Finding the biaxial strain in the (001) plane that gives NbIr2RuO8 (Cmm2) a chosen volume per atom

For NbIr2RuO8 (Cmm2), the biaxial strain in the (001) plane is varied until the volume per atom reaches 10.828 Å³ within 0.010 Å³, with each run calculated by PBEsol in VASP 6.6.1. The choice is limited to -1, -0.5, 0, +0.5 and +1 %, because runs were possible only at these settings.

At 0 %, the first calculation gives 10.863 Å³.
Up to this point the value was too high. It is known that stretching a crystal usually gives it more volume, so the search moved to -0.5 % and obtained 10.809 Å³.
Both -0.5 % and 0 % miss the target of 10.828 Å³, one from above and one from below, and no setting lies between them. The closer one is -0.5 %, which gave 10.809 Å³. Drawing a straight line between the two results gives about -0.32 % for the target.